The question for Ru4Mo (P-6m2) is which biaxial strain in the (0001) plane puts its strain normal to the plane at 1.3 %, allowing 0.1 % either way. We find out with PBEsol calculations in VASP. Only the settings -2, -1, +1 and +2 % were available for the calculations.

At +2 %, the first calculation gives -1.2 %. The value so far is too low. Since a crystal that is stretched in a plane usually gets thinner across it, the next setting should lie on the side that corrects this, so we try +1 %, which gives -0.6 %. A straight line through the last two runs reaches the target at about -2.2 %. The nearest available setting is -2 %, which gives 1.3 %. Since the result now agrees with the target within the tolerance, no further runs are needed.